Finding the share of Se replaced by S that gives VTl3Se4 (I-43m) the wanted volume per atom

We want to find the share of Se replaced by S at which VTl3Se4 (I-43m) has a volume per atom of 28.0 Å³, give or take 0.1 Å³. To find it, we run PBEsol in Quantum ESPRESSO 7.5. The set of possible runs is limited to 0, 25, 50, 75 and 100 %.

We start at 25 % and get 27.4 Å³.

The result is too low. To find out which direction helps, we make a second run at 75 %, which comes out at 26.2 Å³.

That step went the wrong way, so we go to the other side, to 0 %. It gives 28.0 Å³.

That meets the target: at 0 % we get 28.0 Å³, after three runs in total.